Finding the biaxial strain in the (0001) plane at which AlInAsP (R3m) reaches a target minimum direct gap

Find the biaxial strain in the (0001) plane at which AlInAsP (R3m) has a minimum direct gap of 1.329 eV, within 0.020 eV. The runs use HLE17 in VASP. Before these calculations, the crystal structures were relaxed with r2SCAN. We may compute the crystal at 0, +1, +2 and +3 % and at no other setting.

Start at 0 %: the result is 1.566 eV. Too high already at the end setting: this leaves only the settings on one side. Trying +1 % next gives 1.489 eV.

Drawing a straight line through the last two points puts the target near +3.1 %. We run the nearest setting, +3 %, and get 1.162 eV. A linear estimate gives about +2.0 %. The nearest setting that can be run is +2 %. It gives 1.324 eV. This lies within the tolerance, so the search ends after four runs.